Finding the biaxial strain in the (001) plane that gives GaIn2Se3 (C2/m) a chosen band gap

Here we search for one setting. What biaxial strain in the (001) plane brings the band gap of GaIn2Se3 (C2/m) to 0.87 eV? We accept any result within 0.01 eV. The runs use CP2K 2026.2 with LDA. Runs are possible at -4.5, -3, -1.5 and 0 %, and at no other setting.

We start at 0 %. The result is 0.70 eV.

The first run sat at the edge of the available settings. Its result was too low, so every remaining candidate lies on one side. We try -1.5 % and get 0.85 eV.

We moved toward the target but stopped short. The next run is at -3 %, further on. The result is 0.91 eV.

The search ends without a match. Settings -3 % and -1.5 % are neighbours, and the target of 0.87 eV falls between their results. Neither result is close enough. The nearer one is -1.5 %, at 0.85 eV. Drawing a straight line between them, we would expect the target at about -2.0 %.